This report tracks a search among 10 crystals that contain gallium for a Debye temperature of 329 K within 10 K, using PET-OMAD-S in UPET, one candidate per run.

The volume per atom of each candidate is known from earlier calculations:

| candidate | volume per atom (Å³) |
|---|---|
| Ga4InAs2P3 (Cm) | 22.094 |
| GaIn3Sb4 (R3m) | 33.073 |
| GaIn4Sb5 (I-4m2) | 33.354 |
| Ga4B3P7 (Cm) | 15.938 |
| GaHgSe2 (R-3m) | 21.244 |
| YGa2 (P6/mmm) | 20.177 |
| GaInSeS (Pm) | 22.607 |
| ScGa5N6 (Cm) | 11.833 |
| Cs2GaTlCl6 (P4/mmm) | 29.918 |
| Ga2Pt (antifluorite) | 17.284 |

The choice is guided by earlier results for crystals that contain gallium: there, a larger volume per atom mostly means a lower Debye temperature. We start with GaIn4Sb5. Its Debye temperature comes out as 194 K. Since the value is too low, we pick Cs2GaTlCl6, whose volume per atom is smaller at 29.918 Å³. The result is 173 K. The result for Cs2GaTlCl6 runs against the rule of thumb, showing that volume per atom is not the only factor. We continue. Since the value is too low, we pick Ga4InAs2P3, whose volume per atom is smaller at 22.094 Å³. The result is 329 K. This crystal fits the target within tolerance, so the search stops here.